**Pressure needed for a target lattice parameter c in MnCo2 (CdI2 type)**

MnCo2 (CdI2 type): vary pressure until the lattice parameter c is 5.9390 Å (tolerance 0.0020 Å). Calculated with PET-OMAD-S using UPET 0.3.1. Runs are available only at 0, 2.5, 5 and 7.5 GPa.

Start at 2.5 GPa. Result: 5.9205 Å. The result is too low, and pressure usually shortens the lattice parameters. That points to 0 GPa, which was run next and gives 5.9380 Å. This is within the tolerance around the target of 5.9390 Å, so the search ends here after two runs.